**Tuning the band gap of Be2SiGeP4 (I-4) by share of P replaced by As**

Target: a band gap of 1.344 eV for Be2SiGeP4 (I-4), within 0.010 eV. Calculations with HSE06 in VASP 6.6.1 search over share of P replaced by As. Only the settings 0, 25, 50, 75 and 100 % are available for runs.

At 50 %, the result is 1.382 eV. One run cannot tell which way lowers the value. A run at 25 % gives 1.456 eV.

Wrong direction. The next run, at 75 % on the other side, gives 1.323 eV. The target of 1.344 eV lies between the results for 50 % and 75 %, the two neighbouring settings, and is matched by neither within tolerance, so no setting is found. 75 % is closest, with 1.323 eV. A linear estimate between them gives about 66 %.